Target: a minimum direct gap of 3.67 eV for SiGeO4 (P2_12_12), with a tolerance of 0.05 eV. The setting to vary is the biaxial strain in the (100) plane, and the calculations use PBEsol in VASP. Only the settings -1.2, 0, +1.2 and +2.4 % are available, so the search is limited to these values.

First setting: 0 %. Result: 3.33 eV.

Since the value is too low and one run cannot tell the direction, we also run at −1.2 %. The result is 3.67 eV.

The value lies within the tolerance of the target, so no further runs are needed.